We want the biaxial strain in the (001) plane at which Al3B5C (Amm2) has a strain normal to the plane of 0.781 %, within 0.080 %. The calculations for this are done with PBE in GPAW 26.7.0. The available settings are -3, -1.5, +1.5 and +3 %, and runs can only be done at these values.

Our first run is at +3 %. It gives -0.823 %. The current result is too low. We can use what we know, namely that a crystal that is stretched in a plane usually gets thinner across it, to pick -1.5 % as the next setting. It gives 0.395 %.

If we draw a straight line through the last two results, it hits the target at about -2.9 %. We run the nearest available setting, -3 %, and get 0.761 %. We have hit the target of 0.781 % closely enough, so no more runs are needed. In total the search took three runs.